Search over pressure for a target volume per atom in Hf2SiC (Pmmn)

Using VASP with r2SCAN, we locate the pressure at which Hf2SiC (Pmmn) reaches a volume per atom of 15.1 Å³ to within 0.1 Å³. The available settings are limited to 0, 3, 6 and 12 GPa.

At 0 GPa, the first calculation yields 15.6 Å³. The current value is too high. Since pressure lowers the volume per atom, the next run uses 6 GPa and gives 15.1 Å³. This value is within the tolerance, which ends the search.